## Matching a wanted band gap within crystals that contain silicon

Candidates: 10 crystals that contain silicon. Target band gap: 5.5 eV, within 0.2 eV. Method: PBE+D3 in Quantum ESPRESSO 7.5, one candidate at a time. Before these calculations, each structure was relaxed with PBEsol. For every candidate, the mean atomic mass is already known:

```
candidate          mean atomic mass (u)
SiO2 (P6_3/mmc)                      20
ZnCu2SiSe4 (I-4)                     67
SiPbBi2 (R3m)                       163
SiGeO4 (C222_1)                      27
Si2GeC (Pm)                          35
Mg2SiO4 (Pnma)                       20
Si2GeN4 (Cc)                         26
Si2GeSnO8 (Pm)                       31
SrSiGePbO6 (Pmmm)                    49
Si3PbC4 (Amm2)                       42
```

Earlier results cover crystals that contain silicon. In these, the band gap is mostly smaller where the mean atomic mass is higher. The search uses this as a guide. The opening candidate, ZnCu2SiSe4, yields 0.7 eV. The result falls short of the target. So the search moves to a lower mean atomic mass, picking SiO2 (20 u). The result is 5.4 eV. This crystal meets the target of 5.5 eV. The search stops.